Screening films with (110) faces that contain nitrogen by ionisation energy

Search among 11 films with (110) faces that contain nitrogen for an ionisation energy of 6.70 eV within 0.10 eV, calculating one candidate at a time with PBEsol in GPAW.

Band gap for each candidate, from earlier calculations:

| candidate | crystal structure | film | band gap (eV) |
|---|---|---|---|
| Sc2InN3(110) | I4/mmm | 4.5 Å | 1.036 |
| Si2N2O(110) | – | 9 Å, N at the surface | 3.656 |
| Ca3BN3(110) | P4/mmm | 12.5 Å | 0.682 |
| CdCN2(110) | I-42d | 6.9 Å | 2.521 |
| Al5P3N2(110) | – | 10 Å, N at the surface | 0.278 |
| BN(110) | zinc blende | 7.7 Å | 2.366 |
| Mg2BeSi3N6(110) | – | 10 Å, Be at the surface | 2.758 |
| InAlN2(110) | P4/mmm | 8.8 Å | 0.543 |
| Ga2AsN(110) | C2/m | 3.4 Å | 0.432 |
| Si4PN3O2(110) | – | 9 Å, P at the surface | 1.917 |
| YScInN3(110) | I4mm | 7.0 Å | 0.899 |

For films with (110) faces that contain nitrogen, earlier results link a larger band gap mostly to a higher ionisation energy, which guides the next choice.

Start with InAlN2(110). Its ionisation energy is 3.86 eV. That is too low, so the next candidate has a larger band gap: Mg2BeSi3N6(110), with 2.758 eV. It gives 6.32 eV. The value lies below the target, and a candidate with a larger band gap is taken: Si2N2O(110) (3.656 eV), which gives 6.74 eV. That meets the target. The search ends with this crystal after three runs.